### Dependence of the Sommerfeld coefficient of Ni3Cu3Sn2 (Pm) on biaxial strain in the (010) plane

This search addresses the biaxial strain in the (010) plane at which Ni3Cu3Sn2 (Pm) attains a Sommerfeld coefficient of 1.44 mJ/(K²·mol of atoms) (tolerance 0.02 mJ/(K²·mol of atoms)), using w2dynamics at the PBEsol+DMFT level. Structural relaxation was performed separately, using r2SCAN, before the properties were computed. The DMFT results are for the paramagnetic state at 600 K. The accessible settings were limited to -2.4, -1.2, 0, +1.2 and +2.4 %, and no intermediate values were considered.

The first run, at 0 %, gives 1.35 mJ/(K²·mol of atoms).

Since the value is too low and its dependence on the setting is not yet known, a run at -1.2 % is added, giving 1.27 mJ/(K²·mol of atoms).

The target is estimated at roughly +1.3 % by a straight line through the last two points. The calculation is performed at the nearest available setting, +1.2 %, giving 1.45 mJ/(K²·mol of atoms).

This result is within the tolerance, so the search was concluded.